We're looking among 14 crystals of space group R-3c for one with a Young's modulus of 92 GPa, give or take 6 GPa. Each candidate is calculated with MACE-MPA-0 in MACE 0.3.16, one after the other.

Each candidate's formation energy is already known from earlier calculations, and the table shows them.

| candidate | formation energy (eV/atom) |
|---|---|
| Sc2O3 | -3.6677 |
| AlGaS3 | -0.6941 |
| HgGeO3 | -1.0706 |
| CuBiO3 | -0.9165 |
| MgCO3 | -2.2191 |
| TlBO3 | -1.7052 |
| ZnSiO3 | -2.0535 |
| NbAl5 | -0.2733 |
| In2O3 | -1.7239 |
| AlInO3 | -2.3523 |
| Al2O3 | -3.1694 |
| Al5Co | -0.1115 |
| Ga2O3 | -1.9895 |
| LiBiO3 | -1.3423 |

We can lean on what is known for crystals of space group R-3c. There, those with a higher formation energy have mostly shown a lower Young's modulus, and this guides the choice.

The first candidate is MgCO3, which gives 152 GPa. We're over the target, so the next candidate should have a higher formation energy. LiBiO3 has -1.3423 eV/atom, and it comes out at 131 GPa. The value is above the target, so we move to CuBiO3, with its higher formation energy of -0.9165 eV/atom. It gives 88 GPa. That's close enough to 92 GPa: CuBiO3 comes out at 88 GPa, and we needed three runs.